The aim is to establish, by MACE-MPA-0+D3(BJ) calculations in MACE 0.3.16, the biaxial strain in the (0001) plane at which the volume per atom of MoS2 (P6_3/mmc) equals 18.75 Å³ to within 0.05 Å³. Calculations can only be run at the following settings: 0, +1.2, +2.4 and +3.6 %.

Starting at 0 %, the value obtained is 17.76 Å³. The value so far is too low. Since stretching a crystal usually gives it more volume, the next setting is +2.4 %, on the side this indicates. It gives 18.42 Å³. A straight line through the last two runs reaches the target at about +3.6 %. The nearest available setting is +3.6 %, which gives 18.75 Å³. This meets the target of 18.75 Å³ within tolerance. The search is complete after three runs.